Among 11 crystals of three elements, we looked for a density of states at the Fermi level of 0.088 states/eV per atom to within 0.020 states/eV per atom, calculating one candidate at a time with r2SCAN+SOC in the unnamed plane-wave code. The structures used here had been relaxed beforehand with PBEsol. Each candidate's mean atomic mass was available before the search:

| candidate | structure | mean atomic mass (u) |
|---|---|---|
| CdCu3O4 | Pm | 46 |
| Zn2PI | P-6m2 | 72 |
| ScTaRu2 | Heusler | 107 |
| Al2BiP | R-3m | 73 |
| YAl2Si2 | P-3m1 | 40 |
| Ga2BiSb | R3m | 118 |
| Zn2SbI | P-6m2 | 95 |
| K2WCl6 | Fm-3m | 53 |
| Pt2SiGe | Pmn2_1 | 123 |
| HfTiGe2 | P2_1/m | 93 |
| TaNbN2 | P-6m2 | 75 |

For crystals of three elements, earlier results indicated that the density of states at the Fermi level is mostly lower where the mean atomic mass is higher. The choice was guided by this.

For Al2BiP, the first candidate, the result was 0.381 states/eV per atom. The value was above the target. We moved to a higher mean atomic mass and took ScTaRu2 (107 u), which gave 0.099 states/eV per atom. It was within the tolerance, so this crystal was the one sought and the search stopped.